The aim is to find, among 10 films with (110) faces, one whose work function is 3.809 eV to within 0.060 eV. Each candidate is calculated in turn with PBEsol, using the unnamed plane-wave code.

Below is the mean nearest-neighbour distance of each candidate, as found in earlier calculations.

| candidate | crystal structure | film | mean nearest-neighbour distance (Å) |
|---|---|---|---|
| Pd4As4Se3S(110) | – | 9 Å, S at the surface | 2.389 |
| Li7Sn2(110) | Cmmm | 11.9 Å | 2.671 |
| ZnAlIr4B4(110) | C2/m | 8.5 Å | 2.158 |
| ThPdSn(110) | half-Heusler | 7.1 Å | 2.810 |
| BeSnSb2(110) | I-42d | 6.4 Å | 2.496 |
| Mn2FeCoPd2Si2(110) | – | 8 Å, Co at the surface | 2.428 |
| Ti(110) | fcc | 12.9 Å | 2.785 |
| NiCu(110) | P4/mmm | 5.2 Å | 2.437 |
| La3InCu6Pd2(110) | – | 7 Å, Pd at the surface | 2.718 |
| Ti2GaPt2Sb(110) | I-42d | 6.4 Å | 2.538 |

In earlier results for films with (110) faces, the ones whose mean nearest-neighbour distance is larger mostly have a work function that is smaller, so the mean nearest-neighbour distance is a useful guide here. The first candidate is Ti(110), and its work function comes out as 3.388 eV. Too low a value calls for a smaller mean nearest-neighbour distance. The candidate Li7Sn2(110), with 2.671 Å, is calculated next and gives 3.774 eV. That fits the target of 3.809 eV, so this crystal is the answer.